For La2CdMoO6 (R-3), the biaxial strain in the (0001) plane is varied until the mean nearest-neighbour distance comes to 2.118 Å, within 0.002 Å. The calculations use MACE-MPA-0 in MACE. The available settings are -3, -2, -1 and 0 %, and runs at any other setting are not possible.

The search begins at 0 %, which gives 2.143 Å. The result so far is too high, and stretching a crystal usually moves its atoms apart. This points to -2 %. Result: 2.124 Å. From the last two runs, a linear estimate gives roughly -2.6 %. The closest setting that can be used is -3 %. It yields 2.115 Å. The search ends without a match. Interpolating linearly between -3 % and -2 % puts 2.118 Å near -2.7 %, but no available setting lies there. -3 % comes closest, at 2.115 Å.

The table lists every run above in the order of execution.

```
strain (%)  mean nearest-neighbour distance (Å)
0                                         2.143
-2                                        2.124
-3                                        2.115
```